To find the biaxial strain in the (001) plane at which the volume per atom of TiTaSiGe (Pmmm) comes to 16.26 Å³ (within 0.03 Å³), I did a series of PBE calculations with VASP 6.6.1. Only -2, -1, 0, +1 and +2 % are available as settings for these runs.

Starting at 0 %, the calculation gave 15.95 Å³. With the current value too low, and given that stretching a crystal usually gives it more volume, the sensible next step was +1 %. It produced 16.12 Å³.

Drawing a straight line through the last two results puts the target near +1.8 %, so I went to the closest setting, +2 %, and got 16.28 Å³. Since that falls inside the tolerance, no further runs were needed. In total it took three runs.

The table that follows lists the same runs again, in the order in which they were made.

```
strain (%)	volume per atom (Å³)
0	15.95
1	16.12
2	16.28
```